Which of 11 crystals that contain aluminium reaches a band gap of 2.215 eV within 0.100 eV? I address this with HSE06 calculations in the unnamed plane-wave code, one candidate after another. Before these calculations, I relaxed the crystal structures with a different method, PBEsol. I use the known mean atomic mass of the candidates, given below, to guide the search.

| candidate | structure | mean atomic mass (u) |
|---|---|---|
| Al2In4AsP5 | Pmm2 | 61.92 |
| AlGaIn2Cd2O8 | R3m | 48.51 |
| ScAl2InO6 | I-42m | 30.97 |
| Al2InN3 | P6_3mc | 35.13 |
| AlGaIn4N6 | P3m1 | 53.34 |
| AlGa4InAs2P4 | Cm | 57.87 |
| Al2GaIn2As5 | R3m | 72.79 |
| Al2O3 | Pbcn | 20.39 |
| GaAlAs2 | R3m | 61.64 |
| AlN | zinc blende | 20.49 |
| InAlN2 | P-3m1 | 42.45 |

For crystals that contain aluminium, earlier results indicate that the band gap is mostly smaller where the mean atomic mass is higher. This guides my choice.

I begin with Al2GaIn2As5 and find a band gap of 0.999 eV. The result falls short of the target. I therefore choose GaAlAs2, whose mean atomic mass is lower at 61.64 u, and obtain 1.762 eV. The last two results, joined by a straight line, place the target at a mean atomic mass of roughly 55.02 u. I take AlGaIn4N6, whose mean atomic mass of 53.34 u is closest, and obtain 1.307 eV. With AlGaIn4N6, the value moved away from the target. Evidently the mean atomic mass is not the only factor at play. Since the value is too low, the next candidate should have a lower mean atomic mass. I take InAlN2 (42.45 u), which yields 2.187 eV. I therefore take this crystal as the one I was looking for, since its result meets the target within the tolerance. In total I made four runs.